The band gap of MgO (R-3m) is to be brought to 3.702 eV, within 0.020 eV, by choosing the biaxial strain in the (0001) plane. Calculations use PBE in CP2K. The structures were not relaxed with the method used here but with PBEsol. Only the settings 0, +0.5, +1 and +1.5 % are available for calculation.

The first run, at 0 %, gives 4.047 eV. A value that is too high at the end of the range leaves only one direction open. This was the case for the first run. The next run used +0.5 %. The calculation gave 3.929 eV. A linear estimate gives about +1.46 %. The nearest setting that can be used is +1.5 %. It gives 3.696 eV. The deviation from 3.702 eV is within the tolerance. In total, the search took three runs.

The runs described above are summarized below in the order in which they were performed.

| strain (%) | band gap (eV) |
|---|---|
| 0 | 4.047 |
| 0.5 | 3.929 |
| 1.5 | 3.696 |